A target minimum direct gap of 1.26 eV for YNbSiGeS8 (I-4m2), within 0.01 eV, is approached by varying the biaxial strain in the (001) plane, with each run computed using r2SCAN in VASP 6.6.1. The geometries used here were obtained from an earlier relaxation with LDA. The search was confined to the discrete settings -3, -2, -1 and 0 %.

A value of 1.14 eV results from the initial calculation at 0 %. The value from the first run at an extreme setting was found to be too low, which left settings on one side only. −1 % was taken next and gave 1.19 eV.

From a straight line through the two most recent results, the target is expected at about −2.4 %. At −2 %, the nearest available setting, 1.22 eV is obtained. A linear estimate from the last two runs places the target near −3.3 %, so the closest available setting, −3 %, is used next and yields 1.26 eV. The target of 1.26 eV is thus met within the tolerance, and no further runs were required.